Finding the biaxial strain in the (0001) plane that gives GaInSe2 (P6_3mc) the right volume per atom

The question is which biaxial strain in the (0001) plane gives GaInSe2 (P6_3mc) a volume per atom of 26.725 Å³, within a tolerance of 0.030 Å³. Each step is a calculation with PBE+D3(BJ), carried out in VASP 6.6.1. Because runs can only be performed at -1.5, -1, -0.5 and 0 %, the question comes down to choosing among these settings.

To begin with, a run at 0 % gives 26.901 Å³.

It is known that stretching a crystal usually gives it more volume. Since the value found so far is too high, the search shifts accordingly to -1 %, where the result is 26.518 Å³.

A linear estimate from the last two runs points to roughly -0.46 %, so the next run uses the nearest available setting, -0.5 %, and yields 26.716 Å³.

This is within the tolerance of the target value, so no further runs are needed.